Target: a band gap of 2.575 eV for YAl4GaN6 (Cm), within 0.020 eV. The biaxial strain in the (100) plane is varied. Runs use PBEsol in Quantum ESPRESSO. Runs are available only at 0, +1.5, +3 and +4.5 %.

First run: 0 %, giving 2.717 eV. The first run used the setting at the end of the range, and its value was too high. Only settings on one side remain. The next run uses +3 % and gives 2.394 eV. The last two runs, joined by a straight line, point to about +1.3 %. The closest available setting is +1.5 %, which gives 2.566 eV. This is within the tolerance. The search ends.